Runs with PBEsol in Quantum ESPRESSO are used to find the biaxial strain in the (0001) plane that brings the minimum direct gap of SiO2 (P6_222) to 5.65 eV, within 0.01 eV. Calculations are available only at -2, -1, 0, +1 and +2 %.

At 0 %, the first run gives 5.75 eV. This is too high, and one run does not show which way to go, so a second run follows at -2 %. It gives 5.65 eV. This is within the tolerance, so the search ends after two runs.